A search of films with (11-20) faces for a chosen ionisation energy

An ionisation energy of 4.459 eV, within 0.090 eV, is sought among 11 films with (11-20) faces. The ionisation energy of each candidate is obtained separately from an LDA calculation in CP2K. The geometries are taken from an earlier relaxation carried out with PBE.

The following table gives, for each candidate, the band gap obtained in earlier calculations.

| candidate | crystal structure | film | band gap (eV) |
|---|---|---|---|
| Y2O3(11-20) | P-3m1 | 9.2 Å | 2.70 |
| Cd4HgS5(11-20) | R3m | 4.2 Å | 1.82 |
| YScAlN3(11-20) | P3m1 | 9.6 Å | 0.95 |
| ScInCdO4(11-20) | R3m | 7.0 Å | 1.35 |
| Zn5Te2Se2S(11-20) | R3m | 8.3 Å | 1.66 |
| YAlO3(11-20) | R-3c | 5.3 Å | 3.82 |
| K2Pb2SbP(11-20) | P3m1 | 8.9 Å | 0.38 |
| CdGeN2(11-20) | R3m | 6.7 Å | 0.38 |
| Si2Ge3Sn(11-20) | P3m1 | 8.2 Å, H-capped | 1.02 |
| AlN(11-20) | P6_3/mmc | 9.9 Å | 2.09 |
| Ge2Sn(11-20) | P-3m1 | 8.6 Å, H-capped | 0.70 |

The choice is guided by earlier results for films with (11-20) faces, in which the band gap and the ionisation energy mostly rise together.

The first candidate is Zn5Te2Se2S(11-20), with a calculated ionisation energy of 5.605 eV.

Since the result lies above the target, the next candidate should have a smaller band gap. The crystal K2Pb2SbP(11-20), with 0.38 eV, gives 3.827 eV.

By a linear estimate from the last two results, the target corresponds to a band gap near 0.83 eV. The closest remaining candidate is YScAlN3(11-20) (0.95 eV), which yields 3.505 eV.

The result for YScAlN3(11-20) moved away from the target, against the rule of thumb, so the band gap is clearly not all that counts. The search continues nonetheless. As the result is too low, the search moves to a larger band gap and takes ScInCdO4(11-20) (1.35 eV), which comes out at 5.999 eV.

Following a straight line through the last two results, the target should lie at a band gap of about 1.10 eV. The nearest candidate still available is Si2Ge3Sn(11-20), with 1.02 eV, and it gives 4.403 eV.

The value is close enough to the target of 4.459 eV, so the search ends with this crystal.